At which strain along [110] under uniaxial stress does the uniaxial stress of Ti2Nb2Co5Ni (P4/mmm) come to -2.972 GPa, within 0.300 GPa? We answer this with PBE calculations in VASP. Only the settings -1.5, -0.75, +0.75 and +1.5 % are available for runs.

At +1.5 %, the first run gives 2.911 GPa. The value so far is too high. Since more stretching needs more tensile stress, the next run used -0.75 %, which gave -1.450 GPa. The last two runs, joined by a straight line, point to about -1.54 %. The nearest setting available is -1.5 %, which gives -2.931 GPa. That lies within tolerance of the target of -2.972 GPa. The search ends after three runs.